A series of r2SCAN calculations with VASP was used to identify the pressure at which the density of HfTiPb2O6 (P4/mmm) comes to 9.606 g/cm³, within 0.020 g/cm³. Calculations are available only at the following settings: 0, 3, 6 and 9 GPa.

The first run, at 0 GPa, gives 9.310 g/cm³.

It is known that pressure raises the density. As the value so far was too low, the search moved to 3 GPa, where the result was 9.456 g/cm³.

A straight line through the last two runs reaches the target at about 6.1 GPa. The nearest available setting, 6 GPa, gives 9.595 g/cm³.

With the target of 9.606 g/cm³ reproduced within the tolerance, the search is complete.